## Matching the strain normal to the plane of Co3RuSi4 (R3) to a target by changing the biaxial strain in the (0001) plane

Calculations with PBEsol in the unnamed plane-wave code are used to find at which biaxial strain in the (0001) plane the strain normal to the plane of Co3RuSi4 (R3) comes to 1.7 %, within 0.2 %. Only the settings -2, -1, +1 and +2 % can be used.

We start at +2 %. The result is -1.6 %. So far the value is too low. We know that a crystal that is stretched in a plane usually gets thinner across it. The search therefore moves to +1 % and obtains -0.8 %.

Drawing a straight line through the last two results gives about -2.1 %. At -2 %, the nearest setting, the result is 1.7 %. This is within the tolerance, so the search ends.